The band gap of BN (P6_3/mmc) should come to 4.15 eV (tolerance 0.01 eV). The strain along [1-100] under uniaxial stress is varied, and each setting is calculated with r2SCAN in Quantum ESPRESSO. Structures used here were first relaxed at the rev-vdW-DF2 level. Runs can be done only at -0.8, 0, +0.8 and +1.6 %.

First run at +1.6 %: 4.08 eV. Too low on the first run, which already used an extreme setting. The remaining choices all lie on one side. Trying +0.8 %: 4.12 eV. A straight line through the last two runs reaches the target at about +0.20 %. The nearest available setting is 0 %, which gives 4.15 eV. This meets the target of 4.15 eV. Search ends.